### Finding the thickness of a film with (10-10) faces that gives MgTe (wurtzite) a target minimum direct gap

Using r2SCAN+D4 in VASP, I searched for the thickness of a film with (10-10) faces that gives MgTe (wurtzite) a minimum direct gap of 3.531 eV, within 0.020 eV. Runs were possible only at 4, 7.9, 11.9 and 15.8 Å, so the answer is limited to these settings.

My first run is at 15.8 Å and yields 3.082 eV. The first run uses the setting at one end of the range and gives a value that is too low. Only settings on one side remain, so 7.9 Å comes next. It gives 3.122 eV. That moved in the right direction but fell short, so the next run is at 4 Å, further on, with 3.517 eV. With this, the search is done. The result is within the tolerance, and it took three runs.